Which of 11 crystals that contain samarium has a volume per atom of 26.9 Å³, within 0.5 Å³? The volume per atom is calculated for one candidate at a time with PBE in VASP 6.6.1. The mean atomic mass of each candidate is already known and is listed below.

\begin{tabular}{lr}
\hline
candidate & mean atomic mass (u) \\
\hline
BaSm2FeS5 (I4/mcm) & 72.69 \\
Sm2Co5B2C2 (Pbam) & 58.28 \\
SmMn6Si2Ge4 (P6/mmm) & 63.59 \\
Sm4Co4Si5As2 (I4/mmm) & 75.16 \\
Sm8Zn3Ni (P6\_3mc) & 121.48 \\
Sm2CrFe3 (P6\_3/mmc) & 86.71 \\
LaSmMn10 (Immm) & 69.89 \\
Sm3V2Se6S2 (R-3c) & 83.92 \\
SmMnC4 (Pbam) & 42.22 \\
SmCo4B (P6/mmm) & 66.15 \\
Sm4FeNi2Si8 (Pmm2) & 66.62 \\
\hline
\end{tabular}

In earlier results for crystals that contain samarium, those with a higher mean atomic mass have mostly shown a larger volume per atom. The search makes use of this. The first candidate is SmMnC4, with a volume per atom of 9.5 Å³. The result falls short of the target. The next candidate is therefore Sm8Zn3Ni, whose mean atomic mass is higher at 121.48 u, and it yields 26.7 Å³. This crystal meets the target within the tolerance and is the one sought, found after two runs.